The question is at which biaxial strain in the (100) plane the minimum direct gap of Al3Ga2As2P3 (Cm) reaches 3.054 eV, within 0.020 eV. I answered it with PBE0@PBE calculations in GPAW. All geometries come from an earlier relaxation with PBE. Runs are restricted to the following settings: -4.5, -3, -1.5 and 0 %.

The first run is at 0 % and gives 3.123 eV. The first result, taken at the outermost setting, exceeded the target. The search can only move one way from there, so -3 % followed, giving 3.009 eV. Linearly, the last two runs point to about -1.8 %. The nearest setting is -1.5 %, and the calculation there gives 3.084 eV. Settings -3 % and -1.5 % are neighbours, and their results enclose 3.054 eV. Neither is close enough. The nearest result is 3.084 eV, from -1.5 %. Drawing a straight line between the two, the target would be reached near -2.1 %.